The task is to find the strain along [0001] under uniaxial stress that brings the uniaxial stress of NbW3S8 (P-6m2) to 0.8 GPa, within 0.2 GPa. Each run uses GFN1-xTB in tblite. Runs are possible at -2, -1, +1 and +2 % only.

A first run at +2 % returns 1.4 GPa. So far the result is too high, and more stretching needs more tensile stress. The next run therefore uses +1 % and yields 0.8 GPa. This meets the target of 0.8 GPa within the tolerance, so no further run follows.